The goal is an effective electron mass of 0.882 mₑ for Sc3GaO6 (R3), give or take 0.007 mₑ. The question is what pressure gets there. We use PBEsol calculations in the unnamed code to find out. Runs were possible at a fixed set of settings only. These were 0, 5, 10 and 20 GPa.

We start at 0 GPa. The result is 0.742 mₑ. A value that is too low at an end of the range leaves just one direction to go. So the search moves to 5 GPa. This run gives 0.782 mₑ. Draw a straight line through the last two points. It reaches the target near 17.5 GPa. At 20 GPa, the nearest option, the result is 0.886 mₑ. The value is within the tolerance. No further runs are needed.